# Adjustment of strain along [001] under uniaxial stress to set the mean nearest-neighbour distance of AlAs (zinc blende)

Sought: the strain along [001] under uniaxial stress that gives AlAs (zinc blende) a mean nearest-neighbour distance of 2.4480 Å ± 0.0008 Å. Method: LDA. Program: CP2K. Calculations are available only at 0, +1.5, +3 and +4.5 %.

An initial calculation at 0 % gives 2.4384 Å. The result is too low. The next setting, +1.5 %, was taken on the side indicated by the fact that stretching a crystal usually moves its atoms apart. It gave 2.4429 Å. A straight line through the last two runs reaches the target at about +3.2 %. The nearest available setting is +3 %, which gives 2.4481 Å. This is within the tolerance of the target, and the search ends.

The table below gives every run in chronological order.

```
strain (%)  mean nearest-neighbour distance (Å)
0                                        2.4384
1.5                                      2.4429
3                                        2.4481
```